## A search for a given Debye temperature among crystals that contain scandium

Using VASP 6.6.1 with LDA, candidates from 11 crystals that contain scandium are calculated one by one until the Debye temperature matches 547.3 K within 10.0 K. The table below lists the volume per atom of every candidate, taken from earlier calculations.

```
candidate         volume per atom (Å³)
YSc2InO6 (R3)                     12.1
ScGaIn2O6 (R3)                    11.4
Sc2AlInN4 (P2/m)                  10.6
YSc2AlN4 (Pmmm)                   11.1
YScIn2N4 (P2/m)                   12.4
ScInN2 (P4/mmm)                   11.7
ScInCu2O4 (P2/m)                  12.8
ScAlO3 (R-3)                       9.8
ScAlO3 (R3c)                       9.5
ScAlGaN3 (P3m1)                    9.4
ScZnInO4 (R3m)                    12.2
```

In earlier results for crystals that contain scandium, crystals with a larger volume per atom mostly show a lower Debye temperature. That is the rule used here to select candidates.

1. We start with YSc2AlN4. Its Debye temperature comes out as 808.2 K.
2. With the value above the target, ScInCu2O4 is chosen for its larger volume per atom of 12.8 Å³. It yields 381.1 K.
3. The last two results, joined by a straight line, point to a volume per atom of about 12.1 Å³. Of those left, YSc2InO6 with 12.1 Å³ is nearest. It yields 540.0 K.

This crystal matches the target of 547.3 K within the tolerance, so it is the one we were looking for.